### Screening crystals of three elements by mean nearest-neighbour distance

Among 13 crystals of three elements, we want one with a mean nearest-neighbour distance of 2.542 Å, give or take 0.040 Å. The calculations use PBEsol+D3 in SIESTA 5.4.2 and treat one candidate per run.

For every candidate, the mean atomic mass is known beforehand and given below.

| candidate | structure | mean atomic mass (u) |
|---|---|---|
| BiSI | Pnma | 122.65 |
| Cd4SeS3 | P-43m | 78.10 |
| Al2InAs3 | P3m1 | 65.59 |
| Ga4AsP3 | P-43m | 55.84 |
| K3AuO | Pm-3m | 66.05 |
| SrCaO4 | I422 | 31.95 |
| In2SeS | R3m | 85.17 |
| Al3As2P | I-4m2 | 43.63 |
| AlGa2As3 | P3m1 | 65.20 |
| BiSbTe3 | P3m1 | 142.71 |
| ZnCd3O4 | P-43m | 58.33 |
| GaInSb2 | R3m | 107.02 |
| SiGeO4 | Cmmm | 27.45 |

For crystals of three elements, earlier results suggest that the mean nearest-neighbour distance is mostly larger when the mean atomic mass is higher. The choice of candidates follows this trend.

The search begins with AlGa2As3, whose mean nearest-neighbour distance is 2.452 Å. Too low, so we choose a higher mean atomic mass. The next candidate is Cd4SeS3 (78.10 u), which gives 2.524 Å. That is close enough: Cd4SeS3 gives 2.524 Å. The search took two runs.